Which strain along [1-100] under uniaxial stress gives Al4Ga2As3N3 (P3m1) a transverse strain of 0.526 %, to within 0.050 %? We find out by calculating with PET-OMAD-S in UPET 0.3.1. We can only run calculations at -1.6, -0.8, +0.8 and +1.6 %, so those are the settings we have to work with.

We begin with +0.8 %, which gives -0.284 %. Right now we are too low. Here the physics helps: a crystal that is stretched in one direction usually shrinks across it. That points us to -1.6 %, which gives 0.513 %. That is within the tolerance, so we stop here after two runs.